Of 16 crystals of three elements, I want the one whose shear modulus is 85.13 GPa, within 5.00 GPa. Calculations with PET-OMAD-S in UPET 0.3.1 are done for one candidate at a time.

Below, the candidates are listed with their volume per atom, taken from earlier calculations.

| candidate | volume per atom (Å³) |
|---|---|
| ZrFe2Si2 (I4/mmm) | 13.4 |
| TiMoN2 (R-3m) | 9.6 |
| SrAl2Si2 (P-3m1) | 22.1 |
| GaAl3As4 (R3m) | 22.9 |
| YNi2Si2 (I4/mmm) | 14.6 |
| Sc3PbB (Pm-3m) | 19.8 |
| HfMoN (P3m1) | 13.4 |
| Zn3CdSe4 (Cm) | 23.8 |
| ZrTa2C3 (Immm) | 11.4 |
| GaBN2 (P-4m2) | 8.4 |
| Y2BiAs (P4/mmm) | 27.1 |
| Ca2SbI (R-3m) | 33.3 |
| NbAlO4 (P2/c) | 10.0 |
| Al4Sb3As (R3m) | 27.5 |
| Ti2PN (R-3m) | 11.9 |
| YPbS2 (P4/mmm) | 23.0 |

Among crystals of three elements, the volume per atom and the shear modulus have mostly moved in opposite directions in earlier results: where the volume per atom is larger, the shear modulus is usually lower. The search uses this as a guide. Starting with YNi2Si2, the shear modulus is 68.05 GPa. The value falls short, so I move to ZrTa2C3, where the volume per atom is smaller (11.4 Å³). It gives 154.89 GPa. The result is above the target. I turn to a crystal with a larger volume per atom, ZrFe2Si2 (13.4 Å³), which gives 83.11 GPa. That matches the target of 85.13 GPa, and the search stops after three runs.